Finding the biaxial strain in the (001) plane that gives Si2GeSn (P-4m2) a chosen volume per atom

We look for the biaxial strain in the (001) plane at which Si2GeSn (P-4m2) has a volume per atom of 23.682 Å³. A result within 0.050 Å³ of this counts as a match. All runs use LDA in GPAW. Only the following settings are open to us for calculations: -2, -1, 0, +1 and +2 %. Any answer must come from one of these.

Our first calculation is at 0 %, and the result is 23.517 Å³.

At this point the result is too low. Here a basic fact helps us: stretching a crystal usually gives it more volume. Following it, we choose +2 % for the next run and obtain 24.044 Å³.

If we draw a straight line through the last two results, it meets the target at roughly +0.6 %. We take the closest available setting, +1 %, and get 23.786 Å³.

Here no available setting gives the target. The neighbouring settings 0 % and +1 % give results on either side of 23.682 Å³, yet both fall outside the tolerance. The nearest result comes from +1 %, which gives 23.786 Å³. If we draw a straight line between the two results, it meets the target at about +0.6 %.